This entry records a search for the strain along [11-20] under uniaxial stress at which VSi2 (P6_422) attains a volume per atom of 12.634 Å³ to within 0.020 Å³, using PBE in Quantum ESPRESSO. For this question the available runs cover -4.5, -3, -1.5 and 0 % only.

The opening run is made at 0 % and comes out at 12.773 Å³. The value so far is too high, and since stretching a crystal usually gives it more volume, the next setting to try is -3 %, which gives 12.501 Å³.

By a linear estimate from the last two runs, the target should lie near -1.5 %. Using the closest available setting, -1.5 %, gives 12.635 Å³. The result lies within the allowed deviation from the target, so the search ends after three runs.

The runs described above are listed in the table below in the order in which they were made.

```
strain (%)  volume per atom (Å³)
0                         12.773
-3                        12.501
-1.5                      12.635
```